Which of 8 films with (110) faces that contain phosphorus has an ionisation energy of 5.64 eV, within 0.04 eV? I calculated the ionisation energy for one candidate at a time, using r2SCAN in VASP. Structure relaxation was done earlier, with PBE. For each candidate, the band gap is known from previous calculations:

| candidate | crystal structure | film | band gap (eV) |
|---|---|---|---|
| InP(110) | zinc blende | 4.2 Å | 2.1 |
| GaP(110) | zinc blende | 5.8 Å | 0.7 |
| Ge6P2N4O3(110) | – | 9 Å, P at the surface | 0.7 |
| Ga2SbP(110) | – | 9 Å, P at the surface | 0.5 |
| AlP(110) | zinc blende | 9.7 Å | 1.4 |
| LiPN2(110) | I-42d | 9.7 Å | 3.3 |
| In2SbP(110) | – | 9 Å, P at the surface | 0.7 |
| B2SbP(110) | – | 8 Å, P at the surface | 0.3 |

Earlier results for films with (110) faces that contain phosphorus point to a rule that holds for most of them: a larger band gap goes with a higher ionisation energy. The candidates were picked on that basis.

The first candidate is AlP(110), with an ionisation energy of 5.99 eV. That is too high, so the next candidate has a smaller band gap: GaP(110), at 0.7 eV. It gives 5.65 eV. This crystal is the one being sought, so the search ends after two runs.